### Search among crystals that contain gallium for a given band gap

One candidate at a time, revTPSS calculations in VASP give the band gap of 8 crystals that contain gallium, until one reaches 0.61 eV within 0.07 eV. Structural relaxation preceded these calculations and was done with PBEsol. Each candidate's mean atomic mass is already available, as listed below.

| candidate | mean atomic mass (u) |
|---|---|
| Ga3In2As5 (I-4m2) | 81.34 |
| GaInBi2O6 (R3) | 69.85 |
| LiGaSeS (P2/c) | 46.92 |
| GaIn2B3N6 (Cm) | 34.65 |
| Al2GaInSe6 (R3) | 71.23 |
| GaHO2 (Pnma) | 25.68 |
| Hf4ZnAl2Ga4Ag (P-1) | 101.67 |
| Ce2GaSb4As (I4mm) | 113.99 |

For crystals that contain gallium, earlier results show that a higher mean atomic mass mostly goes with a smaller band gap, and the choice of candidates follows this.

The first candidate is Ga3In2As5, with a band gap of 0.16 eV.

Since the value falls short of the target, Al2GaInSe6 follows, with a lower mean atomic mass (71.23 u) and a result of 0.52 eV.

A linear estimate from the last two results gives a mean atomic mass of about 68.70 u. The closest remaining candidate, GaInBi2O6 at 69.85 u, yields 1.69 eV.

No untried candidate has a mean atomic mass between 69.85 u and 71.23 u, the interval that the results and the search rule give for a target of 0.61 eV. The search therefore stops here. The nearest value was 0.52 eV, for Al2GaInSe6.